Using HSE06+D3(BJ) in VASP 6.6.1, I look for the number of layers at which the minimum direct gap of GaInS2 (P6_3mc) equals 1.77 eV, within 0.07 eV. Before these calculations, I relaxed the crystal structures with a different method, r2SCAN+D3(BJ). For this exercise, runs are possible at 1, 2, 3 and 4 layers only.

Starting at 3 layers, I obtain 2.05 eV. I am above the target and do not yet know in which direction to go. At 2 layers I get 2.42 eV. Wrong direction. I therefore try 4 layers on the opposite side, which gives 1.73 eV. The result lies within the tolerance, so I am done after three runs.